### Ba2TiSnO6 (P4/mmm): matching a target band gap through the biaxial strain in the (110) plane

The task was to find the biaxial strain in the (110) plane that brought the band gap of Ba2TiSnO6 (P4/mmm) to 1.75 eV, within 0.02 eV. Each run was a PBE calculation done in VASP. We restricted ourselves to -1, -0.5, 0, +0.5 and +1 %, because no calculations could be carried out at any other setting.

As a starting point we chose +0.5 %. The result was 1.57 eV. The value was below the target, but a single run did not show the direction to move in. We tried 0 % next and got 1.65 eV. We drew a straight line through the last two results. It crossed the target at about -0.63 %, so we ran the nearest available setting, -0.5 %, and got 1.74 eV. Since this was close enough to the target of 1.75 eV, no further runs were needed.